# Search over strain along [0001] under uniaxial stress for a target volume per atom of Rh (hcp)

The question addressed is at which strain along [0001] under uniaxial stress the volume per atom of Rh (hcp) reaches 14.052 Å³, within 0.005 Å³. This is answered by PBE calculations in VASP 6.6.1. The runs are limited to -1, -0.5, 0, +0.5 and +1 %, and no other settings can be calculated.

A first run was made at +0.5 %, giving 14.118 Å³. The result so far is too high. Given that stretching a crystal usually gives it more volume, the appropriate next setting is −0.5 %, and the value obtained with it is 14.066 Å³. The linear estimate based on the last two runs is about −0.77 %. Since −1 % is the nearest available setting, it was chosen, giving 14.041 Å³. Between the neighbouring settings −1 % and −0.5 %, the results pass the target of 14.052 Å³, yet neither is within the tolerance. It is estimated by linear interpolation that the target is reached at about −0.78 %. The closest value obtained is 14.041 Å³, with −1 %.